Using r2SCAN in VASP, I looked for the biaxial strain in the (001) plane that brings the volume per atom of InCuAgIr (Pmmm) to 15.600 Å³, to within 0.020 Å³. I should say that runs are possible at -2.25, -1.5, -0.75 and 0 % and at nothing in between.

The first setting tried was 0 %, and it gave 15.701 Å³.

Up to now the value is too high. It is known that stretching a crystal usually gives it more volume. Following that, the search moves on to -1.5 %, where the result is 15.489 Å³.

Going by a straight line through the last two points, the target should be reached near -0.71 %. The nearest available setting, -0.75 %, gave 15.596 Å³.

This result is close enough to 15.600 Å³, so no further runs are needed. The search took three runs in total.